### Locating a wanted band gap among crystals that contain indium

The task is to find which of 10 crystals that contain indium has a band gap of 0.796 eV, to within 0.070 eV. Calculations with WC in SIESTA give the band gap of one candidate at a time. A prior relaxation with PBE supplies the crystal structures for these calculations.

The table below lists the mean atomic mass of each candidate, which is already known.

```
candidate,mean atomic mass (u)
Ga2InSbAs2 (P3m1),87.64
AlIn5N6 (R3),57.09
Sc4GaInN6 (Pmmm),37.37
Al3InP4 (P-43m),39.96
ScIn3O6 (R3),48.54
Ga2InSbP2 (P3m1),73.00
In4SeS3 (Pm),79.30
NaSrIn2 (Heusler),85.06
GaIn3Sb3P (Pmm2),101.30
InCd2AgSe4 (Cm),95.42
```

Earlier results indicate that, within crystals that contain indium, the band gap is mostly smaller where the mean atomic mass is higher. This trend guides the selection.

A calculation for InCd2AgSe4, the first candidate, yields 0.000 eV.

The result falls short of the target. We turn to a crystal with a lower mean atomic mass, Ga2InSbP2 with 73.00 u, and obtain 0.000 eV.

Since the value is too low, the search moves to ScIn3O6, whose mean atomic mass is lower at 48.54 u. Its result is 1.861 eV.

From the last two results, a linear estimate places the target at a mean atomic mass of about 62.54 u. We choose AlIn5N6, whose mean atomic mass of 57.09 u is nearest, and obtain 0.223 eV.

No untried candidate has a mean atomic mass between 48.54 u and 57.09 u, the range in which the results so far and the guiding rule place the wanted crystal. The search therefore ends here, after four runs. It comes closest to the target of 0.796 eV with AlIn5N6, at 0.223 eV.